This memo sets out a search among 10 crystals of space group Pmmm for a maximum zone-centre phonon frequency without LO shift of 407.50 cm⁻¹ within 20.00 cm⁻¹, calculating one candidate at a time with PBEsol in the unnamed code.

For each candidate, the mean nearest-neighbour distance from previous calculations is tabulated below.

```
candidate   mean nearest-neighbour distance (Å)
BaSrHfSnO6                               2.2200
In2CuAg                                  2.8698
Ca3GeSe4                                 2.8808
HfTiSi2                                  2.6791
NiCuPd4Sn2                               2.6836
ZrHfTi2N4                                2.1851
Ag3Pt                                    2.8039
Ti3NbSi4                                 2.5868
RhIrWMo                                  2.7328
GeSn3O8                                  1.9963
```

In crystals of space group Pmmm, earlier calculations show the maximum zone-centre phonon frequency without LO shift tending to be lower when the mean nearest-neighbour distance is larger. Candidates are chosen with this in mind.

Starting with In2CuAg, the maximum zone-centre phonon frequency without LO shift comes out at 141.16 cm⁻¹. The value falls short of the target. We therefore moved to Ti3NbSi4, whose mean nearest-neighbour distance is smaller at 2.5868 Å, and obtained 398.17 cm⁻¹. The result lies within tolerance of the target of 407.50 cm⁻¹, so the search closes with this crystal.